At which biaxial strain in the (001) plane does BaSrZr2O6 (P4/mmm) reach a density of 5.592 g/cm³, within 0.010 g/cm³? We settle this with rigid-ion Morse calculations done in LAMMPS 22 Jul 2025. We can run the calculation at -0.75, 0, +0.75 and +1.5 %, but not at settings between these values.

Our first calculation was done at -0.75 %. It gives 5.804 g/cm³. Our current value was too high. Physics helps here: stretching a crystal usually lowers its density. That fixes the side of the next setting, 0 %, and the run there gave 5.734 g/cm³. A linear estimate from the two most recent runs gives about +1.52 %. The nearest available setting is +1.5 %, which yields 5.598 g/cm³. This is within the tolerance. The search ends at +1.5 %, with 5.598 g/cm³, after three runs in total.